The density of NaCNO (R3m) is to be brought to 1.971 g/cm³, within 0.004 g/cm³, by adjusting the biaxial strain in the (0001) plane. Each setting is calculated with r2SCAN using GPAW. Calculations are available only at the following settings: -1, 0, +1 and +2 %.

Starting at +2 %, the result is 1.880 g/cm³. The next run uses +1 % and gives 1.908 g/cm³. This choice follows from the value so far being too low, since stretching a crystal usually lowers its density. A linear estimate based on the last two runs gives about −1.3 %. Taking the nearest available setting, −1 %, the result is 1.968 g/cm³. This is within the tolerance, and the search ends after three runs.